### Al3Cu2 (P-3m1): adjusting biaxial strain in the (0001) plane to reach a given strain normal to the plane

I ask at which biaxial strain in the (0001) plane the strain normal to the plane of Al3Cu2 (P-3m1) reaches -0.45 %, within 0.06 %, and answer it with PBE calculations in the unnamed plane-wave code. The available settings are limited to -1.6, -0.8, +0.8 and +1.6 %. No other settings can be run.

A first calculation at +0.8 % yields -0.32 %.

With the value too high at this point, I use the fact that a crystal that is stretched in a plane usually gets thinner across it. Accordingly I run +1.6 % next, which gives -0.64 %.

I end the search without a match. Between +0.8 % and +1.6 %, two neighbouring settings, the result passes -0.45 %, yet both fall outside the tolerance. Of the two, +0.8 % comes closest with -0.32 %. Interpolating linearly, I place the target at about +1.12 %.